## Searching films that contain silicon for a chosen work function

Among 11 films that contain silicon, which one has a work function of 4.72 eV (within 0.04 eV)? We compute candidates singly with PBE in VASP. For each candidate, the table gives the mean nearest-neighbour distance known from earlier calculations.

| candidate | crystal structure | film | mean nearest-neighbour distance (Å) |
|---|---|---|---|
| ScNbSi2(100) | Pmn2_1 | 9.2 Å | 2.517 |
| HfCoSi(110) | – | 8 Å, Co at the surface | 2.376 |
| Ni3Pt2Si(110) | – | 12 Å, Si at the surface | 2.510 |
| TiSiGe(001) | C2/c | 10.9 Å | 2.568 |
| NbWSi4(100) | C2/m | 4.0 Å | 2.533 |
| NiSi(110) | P2_13 | 9.6 Å | 2.318 |
| ZrTiPt2Si2(100) | Pmn2_1 | 7.7 Å | 2.502 |
| TiCoNiSi6(100) | I4mm | 3.7 Å | 2.358 |
| WSi2(001) | I4/mmm | 15.7 Å | 2.584 |
| TiSi(100) | Cmmm | 5.5 Å | 2.639 |
| CoNiSi(100) | Pmn2_1 | 3.7 Å | 2.340 |

To choose candidates, we use a trend from earlier results: among films that contain silicon, a larger mean nearest-neighbour distance mostly comes with a smaller work function.

WSi2(001) comes first. Its work function is 4.55 eV.

We need a smaller mean nearest-neighbour distance and take NbWSi4(100), with 2.533 Å. It returns 4.39 eV.

This result for NbWSi4(100) departs from the target despite its mean nearest-neighbour distance, so the rule of thumb has limits. The search goes on. Since the value is too low, we choose ZrTiPt2Si2(100), with a smaller mean nearest-neighbour distance of 2.502 Å, and obtain 4.45 eV.

A straight line through the last two results places the target at a mean nearest-neighbour distance of about 2.363 Å. Among the remaining candidates, TiCoNiSi6(100) comes nearest, with 2.358 Å, and gives 4.67 eV.

Fitting a straight line to the last two results places the target at a mean nearest-neighbour distance of about 2.325 Å. NiSi(110), at 2.318 Å, is the closest of those left, and its result is 4.73 eV.

This meets the target 4.72 eV, so this crystal is the one we look for. The search ends after five runs.